The task is to find, among 13 crystals of space group P31m, one with a formation energy of -0.5018 eV/atom to within 0.0700 eV/atom. I run SevenNet-0 in SevenNet 0.13.0 for one candidate after another. I start from the known mean atomic mass of the candidates, listed here.

```
candidate	mean atomic mass (u)
Pb6Te3SeS2	147
Al5GaAs3P3	44
In6SbAs2P3	88
Mg3ZnCd2Se3S3	58
PtBi2	204
Cd6Te3SeS2	100
YSc3In2B3N9	34
LuY2Bi3O9	75
Hg6Te3SeS2	144
WMoSiC	80
MgZn5O6	37
GaIn5As2N4	71
Mg3Zn2CdO6	34
```

For crystals of space group P31m, earlier results link a higher mean atomic mass to a higher formation energy in most cases. I pick candidates with this in mind. The search begins with MgZn5O6. Its formation energy is -1.6720 eV/atom. That is too low, so I take a crystal with a higher mean atomic mass next: Cd6Te3SeS2, whose mean atomic mass is 100 u. It gives -0.5336 eV/atom. That matches the target of -0.5018 eV/atom within the tolerance, and I stop after two runs.